Calculations with r2SCAN in GPAW 26.7.0 are made one candidate at a time to find which of 9 crystals that contain oxygen has a band gap of 6.3 eV, within 0.1 eV.

The mean nearest-neighbour distance of each candidate is known from earlier calculations and is listed below.

| candidate | structure | mean nearest-neighbour distance (Å) |
|---|---|---|
| SiO2 | R32 | 1.623 |
| TaNbO5 | Pm | 1.913 |
| ZrTiSn2O6 | Fm-3m | 2.145 |
| Ca3SiO | Imma | 2.510 |
| SrZrO2 | R3m | 2.136 |
| HgO | rock salt | 2.437 |
| Mg5CdO6 | P4/mmm | 2.087 |
| Ba2ZnTeO6 | Fm-3m | 2.142 |
| Ca6Si2SO | C2/m | 2.547 |

The choice of candidates follows a trend seen in earlier results for crystals that contain oxygen, where a larger mean nearest-neighbour distance mostly goes with a smaller band gap.

1. The search starts with HgO, which gives 0.0 eV.
2. With the result too low, the search turns to a smaller mean nearest-neighbour distance. SiO2, with 1.623 Å, gives 6.3 eV.

This matches the target within the tolerance, so this crystal is the one sought.